Aim of this series: pick out, from 14 crystals that contain caesium, a crystal with an effective electron mass of 0.327 mₑ within 0.010 mₑ, calculating one candidate at a time with PBE in VASP. Known from previous calculations, the band gap of the candidates was as follows.

```
candidate     structure  band gap (eV)
Cs2Ca2BrCl5      I4/mmm           4.97
Cs2Pb2I3Br3        Pmmm           1.45
CsYSO              Pmm2           1.47
CsRb3Br2Cl2      I4/mmm           4.44
CsRb5Br2O2       I4/mmm           0.32
Cs2Sr2Br3Cl3      P-4m2           4.50
CsRbMg2I6         P-6m2           3.09
CsCuAuI3           Ama2           1.06
Cs2Na2TeS        P2_1/m           2.05
CsK3Ag2Bi2           Pm           0.65
CsRbLi4Br6         C2/m           4.21
Cs2Na2SiO4          P-1           2.92
CsRbPdBiAs         Amm2           0.53
Cs2Zn3TeN2       P6/mmm           0.42
```

Earlier results for crystals that contain caesium showed that those with a larger band gap mostly had a larger effective electron mass. This guided the choice of candidates. Run 1 was on Cs2Sr2Br3Cl3. The effective electron mass came to 0.396 mₑ. To bring the value down toward the target, a smaller band gap was tried: CsRbMg2I6, at 3.09 eV, which gave 0.598 mₑ. Contrary to the guide, CsRbMg2I6 gave a result further from the target, which showed that the band gap was not all that counted. Search continued. Since the value was too high, the next candidate needed a smaller band gap. CsRb5Br2O2, at 0.32 eV, was run and gave 0.306 mₑ. Linear estimate from the last two results: target at a band gap of about 0.52 eV. Closest remaining candidate was CsRbPdBiAs (0.53 eV). Result: 0.248 mₑ. Against the rule of thumb, the value for CsRbPdBiAs moved further from the target. So the band gap was not the only factor, and the search continued. Since the value was too low, the next candidate needed a larger band gap. CsYSO, at 1.47 eV, was run and gave 0.459 mₑ. A linear estimate gave a band gap of about 0.88 eV for the target. Among the remaining crystals, CsCuAuI3 (1.06 eV) came nearest. It gave 0.328 mₑ. The value fell within the tolerance, so the search ended with this crystal.